Finding the pressure that gives CO2 (rutile) a chosen refractive index at 193 nm

The goal is the pressure at which CO2 (rutile) has a refractive index at 193 nm of 1.91, to within 0.01. Each run uses LAK in VASP 6.6.1. Before these calculations, each structure was relaxed with HSE06+D3. The available settings are 0, 2, 4 and 8 GPa. No others can be computed.

At 0 GPa, the result is 1.69. The result is too low, and the first run sat at the edge of the range. So only one direction is left. Running 2 GPa gives 1.78.

By a linear estimate, the target lies at about 4.9 GPa. The closest available setting is 4 GPa, and it gives 1.84. Assuming a straight line through the last two runs, the target falls at about 6.3 GPa. The nearest setting, 8 GPa, gives 1.91. Close enough to the target of 1.91. The search ends after four runs.